The mean nearest-neighbour distance of Si3Ge3N8 (R-3m) as a function of the biaxial strain in the (0001) plane

The target is a mean nearest-neighbour distance of 1.8585 Å for Si3Ge3N8 (R-3m), with a tolerance of 0.0008 Å. The setting to be varied is the biaxial strain in the (0001) plane. All runs use PBE in GPAW 26.7.0. Runs are possible at 0, +0.5, +1 and +1.5 %, and at no other setting.

The first setting is 0 %. It gives 1.8534 Å. So far the result is too low. It is known that stretching a crystal usually moves its atoms apart. The search therefore moves to +0.5 %. The value there is 1.8586 Å. The target of 1.8585 Å is thus met. The search required two runs. An interpolation between the runs places the exact value of 1.8585 Å at about +0.490 %.